Selection by shear modulus within a set of crystals of space group P3m1

The question is which of 9 crystals of space group P3m1 has a shear modulus of 13 GPa, within 2 GPa. The shear modulus is calculated one candidate at a time with PBE in GPAW 26.7.0.

The table below gives the mean nearest-neighbour distance of each candidate, taken from earlier calculations.

| candidate | mean nearest-neighbour distance (Å) |
|---|---|
| ZnHgSe2 | 2.565 |
| SiGe | 2.410 |
| MgCd3Te4 | 2.842 |
| Al3SbAsP | 2.474 |
| Si5Sn | 2.403 |
| Al2SbP | 2.471 |
| Al2AsP | 2.415 |
| Si5Ge | 2.377 |
| AlIn3N4 | 2.069 |

Among crystals of space group P3m1, a larger mean nearest-neighbour distance mostly goes with a lower shear modulus. The search uses this rule to choose the next candidate. First, AlIn3N4 is calculated. The result is 61 GPa. The result exceeds the target. So we choose ZnHgSe2, whose mean nearest-neighbour distance is larger at 2.565 Å. Its result is 18 GPa. Too high, so we move to a larger mean nearest-neighbour distance. The candidate is MgCd3Te4, at 2.842 Å. The calculation yields 13 GPa. The tolerance is met by this crystal. The search took three runs in total.